Which of 13 crystals that contain silicon has a mean nearest-neighbour distance of 2.57 Å, to within 0.03 Å? The mean nearest-neighbour distance is calculated with SevenNet-l3i5 in SevenNet, one candidate at a time. The candidates, with their known mean atomic mass:

```
candidate   structure  mean atomic mass (u)
TiSiO4             C2                    23
Ni3PtSi8       P4/mmm                    50
Co2Ni2SiGe       P3m1                    56
SiSn3             R3m                    96
SiGe               Cm                    50
Li2ZnSi3         P3m1                    27
Ta3Si4Ge2        C222                    89
ZrHf2SiO8        Amm2                    50
CoNiSiGe       Pmn2_1                    55
Si6PbC            R3m                    48
CoNiIrSi6        Imm2                    53
Si5PbN8          R-3m                    33
NbIr2MoSi2     Pmc2_1                   105
```

In earlier results for crystals that contain silicon, the mean nearest-neighbour distance was mostly larger where the mean atomic mass was higher. This rule, limited to crystals that contain silicon, informs the selection. The first candidate is Li2ZnSi3, with a mean nearest-neighbour distance of 2.51 Å. That is too low, so next comes a crystal with a higher mean atomic mass: Si6PbC, at 48 u. It gives 2.16 Å. The result for Si6PbC moved away from the target, against the rule of thumb. So mean atomic mass is not all that counts. The search continues. Since the value is too low, Ta3Si4Ge2 is chosen for its higher mean atomic mass of 89 u. Its result is 2.58 Å. Having found the crystal that meets the target, the search stops after three runs.